# A search among crystals with the half-Heusler structure for a chosen minimum optical phonon frequency

This search looks among 17 crystals with the half-Heusler structure for a minimum optical phonon frequency of 169.71 cm⁻¹ within 3.00 cm⁻¹. Candidates are taken one by one, and each is calculated with PBEsol in VASP. The table below gives the mean nearest-neighbour distance for each candidate, taken from earlier calculations.

```
candidate	mean nearest-neighbour distance (Å)
InNiSn	2.6590
AlCoNi	2.3488
TiIrAs	2.5440
TaFeSb	2.5498
MnNiSb	2.5200
YPtAs	2.7436
MgNiSb	2.6040
ZrPtSi	2.6291
HfAlPd	2.6578
MgPdSb	2.7133
LuNiSb	2.6777
HfPdGe	2.6233
ZrRuTe	2.7047
AlCoCu	2.3665
YPdSn	2.8372
TaTlPt	2.7028
HgPtSi	2.6535
```

Earlier results for crystals with the half-Heusler structure show that those with a larger mean nearest-neighbour distance mostly have a lower minimum optical phonon frequency, and we use this to guide the choice.

First, MgNiSb is calculated, with a result of 178.63 cm⁻¹. The result is too high. Going to a larger mean nearest-neighbour distance leads us to HgPtSi (mean nearest-neighbour distance 2.6535 Å), with a result of 148.22 cm⁻¹. From a straight line through the two most recent results, the target corresponds to a mean nearest-neighbour distance of about 2.6185 Å. The closest remaining crystal is HfPdGe (2.6233 Å), with a result of 171.70 cm⁻¹. This crystal therefore meets the target of 169.71 cm⁻¹, and the search is complete.